# Fermi velocity of HfN (rock salt) as a function of pressure

The question addressed here is at which pressure the Fermi velocity of HfN (rock salt) comes to 10.855 ×10⁵ m/s within 0.008 ×10⁵ m/s. Calculations with PBE in CP2K provide the answer. Calculations are available only at the settings 0, 1.5, 3 and 4.5 GPa.

The search begins at 0 GPa, where the result is 10.694 ×10⁵ m/s. The value from the first run, made at the end of the available range, is too low. The search accordingly moves to the settings that remain on one side, beginning with 1.5 GPa, which gives 10.747 ×10⁵ m/s. Following a straight line through the two latest results leads to about 4.6 GPa. The nearest setting, 4.5 GPa, produces 10.849 ×10⁵ m/s. The target of 10.855 ×10⁵ m/s is thereby met within the tolerance, and the search ends after three runs.